Target: a minimum direct gap of 0.618 eV, within 0.080 eV, among 14 crystals that contain tin. Each candidate is calculated separately with PBE in Quantum ESPRESSO.

For each candidate, the formation energy from earlier calculations is as follows.

| candidate | formation energy (eV/atom) |
|---|---|
| KLuSn2O6 (Amm2) | -1.965 |
| Cd4SiSnO8 (F-43m) | -1.427 |
| TiSnPb2O6 (Fm-3m) | -1.785 |
| SnCO4 (C2) | -1.149 |
| CdSn2S3 (P-3m1) | -0.441 |
| PbSnS3 (Pnma) | -0.442 |
| KLaSn2O6 (Fm-3m) | -1.988 |
| SrZrHfSnO6 (R3m) | -2.892 |
| TiGe2SnO6 (Pmm2) | -1.639 |
| Cs2SnPbI6 (P4/mmm) | -1.107 |
| Ca2TiSnO6 (P4/mmm) | -2.532 |
| ZnSnN2 (R-3m) | 0.329 |
| Ti2SnPbO6 (P4mm) | -2.296 |
| KLiSnN2 (P-4m2) | -0.040 |

Past results on crystals that contain tin point one way. A higher formation energy usually comes with a smaller minimum direct gap, and that helps decide what to try.

First candidate: PbSnS3. Its minimum direct gap comes out at 1.113 eV. Too high. Going to a higher formation energy, I picked KLiSnN2 (-0.040 eV/atom), which gives 0.657 eV. That matches the target of 0.618 eV, and the search is done after two runs.